This search looks for a crystal with an effective hole mass of 1.201 mₑ, within 0.060 mₑ, among 12 crystals that contain silicon. Each candidate in turn gets a PBEsol calculation in VASP. The table below collects the minimum direct gap of the candidates from earlier calculations.

```
candidate      structure  minimum direct gap (eV)
ScNbSi2O8          I-4m2                     3.16
MgCu2SiSe2S2        Fmm2                     1.21
MgSiSb2           Pna2_1                     0.95
Si7PbC8               Pm                     0.92
Si9Sn                I-4                     1.09
Hf4SiGeSn2O16      P-4m2                     3.26
Si7Ge3             I-4m2                     0.30
Cu2SiO3           Cmc2_1                     1.50
SiGe5Sn3C9          P31m                     1.81
Si2GeSnO8           C2/m                     2.53
CdSiAs2            I-42d                     0.58
TiSi3O8              R3m                     4.38
```

The search draws on earlier results for crystals that contain silicon, which show that a larger minimum direct gap mostly comes with a larger effective hole mass. A calculation on Si9Sn opens the search and returns 0.209 mₑ. To bring the result up toward the target, we choose a larger minimum direct gap: ScNbSi2O8 with 3.16 eV, giving 2.485 mₑ. A linear estimate from the last two results points to a minimum direct gap near 1.99 eV. The closest remaining candidate is SiGe5Sn3C9, at 1.81 eV, and it yields 0.371 mₑ. The last two results suggest, by a linear estimate, a minimum direct gap of about 2.34 eV, so the next candidate is Si2GeSnO8 (2.53 eV). Its result is 1.321 mₑ. After four runs, the search stops without a crystal that meets the target of 1.201 mₑ. The trend in the results and the guiding rule point to minimum direct gap between 1.81 eV and 2.53 eV. No remaining candidate lies in that interval. Si2GeSnO8 comes closest, with 1.321 mₑ.